The task is to find the biaxial strain in the (001) plane at which the density of BaSrRu2O6 (P4/mmm) reaches 6.99 g/cm³, within 0.01 g/cm³. We answer this with PBE calculations in VASP 6.6.1. Calculations are available only at the following settings: -4.5, -3, -1.5 and 0 %.

A first run at 0 % yields 6.74 g/cm³. The next run uses −3 %. It was chosen because the value so far is too low and because stretching a crystal usually lowers its density. The result is 6.96 g/cm³.

The result moved toward the target without reaching it, so the next run goes further, to −4.5 %, and gives 6.99 g/cm³. The result is within the tolerance, which ends the search.